At what biaxial strain in the (0001) plane does the density of Ga4SeS3 (P3m1) reach 4.16 g/cm³, to within 0.01 g/cm³? We answer this with r2SCAN+D3(BJ) calculations in GPAW. Calculations are available only at 0, +0.5, +1 and +1.5 %, so the answer has to be one of these settings.

Starting at 0 %, we find 4.22 g/cm³. The value so far is too high. Since stretching a crystal usually lowers its density, the next setting to try is +1 %, which gives 4.16 g/cm³. The result is therefore acceptable and no further runs are needed.